Here 10 films with (010) faces are searched for a surface energy of 0.256 J/m², within 0.020 J/m², with one candidate at a time calculated by HSE06 in the unnamed code.

Listed below is the mean nearest-neighbour distance of each candidate, taken from earlier calculations.

```
candidate         crystal structure    film  mean nearest-neighbour distance (Å)
InCdAgSe3(010)                   Cm   8.5 Å                                 2.57
SrZnO2(010)                    Pnma   5.0 Å                                 2.00
Mg6Se5S(010)                   C2/m  17.2 Å                                 2.63
Ag2GeTeS2(010)                 Imm2  11.9 Å                                 2.37
HfO2(010)                      Pnma   6.6 Å                                 2.08
SrS3(010)                      Aea2  12.1 Å                                 2.30
MgVO3(010)                     Cmcm   5.1 Å                                 1.81
MgHgS2(010)                      Cm   4.1 Å                                 2.39
MgSn2Pb2Se5(010)               Imm2  12.0 Å                                 2.75
BaMgF4(010)                  Cmc2_1   7.3 Å                                 2.07
```

Among films with (010) faces, a larger mean nearest-neighbour distance has mostly gone with a lower surface energy in earlier results, and this guides the search. Calculated first, BaMgF4(010) gives 0.301 J/m². Since the result is too high, the next candidate has a larger mean nearest-neighbour distance. This is HfO2(010), at 2.08 Å, and it gives 0.696 J/m². Here the rule of thumb fails: HfO2(010) moved the result away from the target, and the mean nearest-neighbour distance is clearly not all that counts. The search proceeds. Since the result is too high, the next candidate has a larger mean nearest-neighbour distance. This is MgHgS2(010), at 2.39 Å, and it gives 0.324 J/m². Next, because the value is too high, comes InCdAgSe3(010), whose mean nearest-neighbour distance of 2.57 Å is larger. Its result is 0.274 J/m². Since this is within the tolerance of the target value, this crystal is the one that was looked for, found after four runs.